Calculations with r2SCAN in the unnamed code were used to find, among 14 crystals that contain aluminium, one whose Young's modulus is 135.0 GPa, within 7.0 GPa. One candidate was calculated at a time. The table below gives the formation energy for each candidate, as obtained in earlier calculations.

| candidate | formation energy (eV/atom) |
|---|---|
| Al3CuPt (P3m1) | -0.663 |
| Al6Ni3PtRu2 (P4/mmm) | -0.767 |
| NaLiAl2O4 (C222_1) | -2.867 |
| SrAl2 (cubic Laves) | -0.292 |
| ScAl2InN4 (Pmmm) | -0.999 |
| Al2In2SbAs3 (Pm) | -0.419 |
| AlCu (R-3m) | -0.121 |
| Al6Ru (R-3) | -0.297 |
| AlGa3In2Sb6 (P3m1) | -0.220 |
| LiAlO2 (P4_12_12) | -2.959 |
| Al2NiCu (P4/mmm) | -0.473 |
| Sc4Al3Cu (Im-3m) | -0.427 |
| ZnAl2SiAs4 (I-42m) | -0.452 |
| Al3SbAs2 (P3m1) | -0.472 |

Earlier results for crystals that contain aluminium show that those with a higher formation energy mostly have a lower Young's modulus, and this was used to guide the choice of candidates.

For Al6Ni3PtRu2, the first candidate, the Young's modulus came out as 250.7 GPa. The result exceeded the target, and AlCu, whose formation energy was -0.121 eV/atom, was chosen for its higher formation energy. It gave 131.4 GPa. This crystal is therefore the one that was looked for, and the search was ended there.